Calculations with r2SCAN+rVV10 in VASP 6.6.1 are used to find the biaxial strain in the (001) plane at which the in-plane stress of MnSb2S4 (C2/m) equals -1.2 GPa within 0.1 GPa. Runs are restricted to -1.5, -0.75, +0.75 and +1.5 %, and the search is confined to these settings.

The search begins at +0.75 %, with a result of 0.6 GPa.

It is known that more stretching needs more tensile stress. Because the current value is too high, the next run used -1.5 % and obtained -1.3 GPa. This is within the tolerance. The search is complete after two runs.